Which of the films that contain aluminium has the wanted ionisation energy

The question is which of 10 films that contain aluminium has an ionisation energy of 7.493 eV, within 0.050 eV. The ionisation energy is calculated for one candidate at a time with HSE06 in VASP 6.6.1. All structures had first been relaxed using PBEsol.

Earlier calculations provide the band gap for all candidates, listed here.

| candidate | crystal structure | film | band gap (eV) |
|---|---|---|---|
| AlAgSeS(010) | Cc | 8.2 Å | 2.838 |
| Sc2AlCu3O6(11-20) | – | 10 Å, Al at the surface | 3.610 |
| AlGaInSb3(11-20) | P3m1 | 4.4 Å | 1.791 |
| InAlSb2(11-20) | R3m | 4.5 Å | 1.889 |
| Al6SbAsP4(100) | – | 8 Å, Sb at the surface | 1.920 |
| LiAlO2(001) | P4_12_12 | 9.4 Å | 5.456 |
| SrCaAl4Si4(11-20) | – | 8 Å, Sr at the surface | 0.704 |
| AlSb(110) | zinc blende | 17.4 Å | 1.262 |
| AlIn2Sb2P(010) | Cm | 4.4 Å | 2.122 |
| Al2GaSb3(010) | Imm2 | 19.6 Å | 1.225 |

For films that contain aluminium, earlier results suggest that a larger band gap mostly goes with a higher ionisation energy, and the choice of candidates follows this.

InAlSb2(11-20) is calculated first and gives 5.376 eV.

Too low, so I pick LiAlO2(001), whose band gap is larger at 5.456 eV. Its result is 7.493 eV.

The search is complete after two runs, since this crystal is the one that was looked for.